### A wanted elastic constant C11 among crystals that contain tin

Which of 10 crystals that contain tin has an elastic constant C11 of 270.22 GPa, within 8.00 GPa? Candidates are calculated one by one with SevenNet-0+D3(BJ) in SevenNet.

Candidates and their formation energy, from earlier calculations:

\begin{tabular}{lr}
\hline
candidate & formation energy (eV/atom) \\
\hline
CsSnI3 (cubic perovskite) & -1.247 \\
Cd4SiSnO8 (F-43m) & -1.552 \\
Ba3ZrSn2O9 (P-3m1) & -2.715 \\
Zn4SiSnO8 (F-43m) & -1.739 \\
MgSn5O6 (P4mm) & -1.535 \\
RbKSn2O3 (R-3m) & -1.543 \\
MgZnSn2O6 (R3) & -1.937 \\
ZnSnO2 (I4mm) & -1.294 \\
HfSi2SnO8 (I-4m2) & -2.752 \\
TiNiSn (half-Heusler) & -0.584 \\
\hline
\end{tabular}

Earlier results for crystals that contain tin show that a higher formation energy mostly goes with a lower elastic constant C11. This guides the choice. First up: ZnSnO2. Result: 105.15 GPa. To bring the value up, the next candidate has a lower formation energy: MgZnSn2O6 (−1.937 eV/atom). It returns 267.52 GPa. The search ends here, after two runs. This crystal is the one sought.